The task is to find which of 10 crystals that contain sodium has a band gap of 1.9 eV, within 0.1 eV. The band gap is computed with LDA in CP2K 2026.2, one candidate at a time. Keep in mind that the geometries come from an earlier relaxation with PBE. We already have the mean atomic mass for all candidates, as listed here.

```
candidate	mean atomic mass (u)
NaMo3S3 (P6_3/m)	58
Na4H3F (P4/mmm)	14
NaGaSi2O6 (C2/c)	24
Na3AsSe4 (P-42_1c)	57
NaNO3 (R-3c)	17
Na2Bi2TeS3 (Cm)	86
K2NaAlAs2 (Ibam)	46
Na4ZrCO6 (C2)	24
NaFe2As2 (I4/mmm)	57
Na2S (Pnma)	26
```

Among crystals that contain sodium, a higher mean atomic mass has mostly gone with a smaller band gap in earlier results, and this guides which candidate to try next.

1. Run 1: Na4ZrCO6, giving 3.2 eV.
2. Too high. We move to a crystal with a higher mean atomic mass, namely K2NaAlAs2 (46 u), which gives 0.9 eV.
3. To bring the value up toward the target, we try a lower mean atomic mass. Na2S, at 26 u, gives 1.9 eV.

This crystal meets the target of 1.9 eV within the tolerance, so it is the one we were looking for, found after three runs.